## Which of the crystals of space group Pmm2 has the net spin moment per atom we want

Our task is to find, among 12 crystals of space group Pmm2, a crystal with a net spin moment per atom of 1.4 μB, within 0.1 μB. Each candidate gets its own PBE calculation in GPAW 26.7.0.

The table below collects the volume per atom of each candidate, as earlier calculations give it.

\begin{tabular}{lr}
\hline
candidate & volume per atom (Å³) \\
\hline
FeCoNi & 11.22 \\
Co7W & 11.48 \\
Fe3Cu5 & 12.02 \\
NiCu2Pt & 12.77 \\
FeCoCuAu & 13.44 \\
CoNiCuPd & 12.40 \\
Ta3Cr3Ga2 & 15.14 \\
Fe3Ni5 & 11.27 \\
Co2NiRh & 11.94 \\
ZrCo6Mo & 12.35 \\
Co2NiIr & 12.00 \\
Co2NiAg & 12.73 \\
\hline
\end{tabular}

If we look at earlier results for crystals of space group Pmm2, a larger volume per atom mostly comes with a smaller net spin moment per atom. We choose the next candidate with that in mind. The first candidate is Co2NiIr, which gives 1.1 μB. Too low. We move to a smaller volume per atom and take Fe3Ni5, whose volume per atom is 11.27 Å³. It gives 1.4 μB. That is the one we want, so we stop the search after two runs.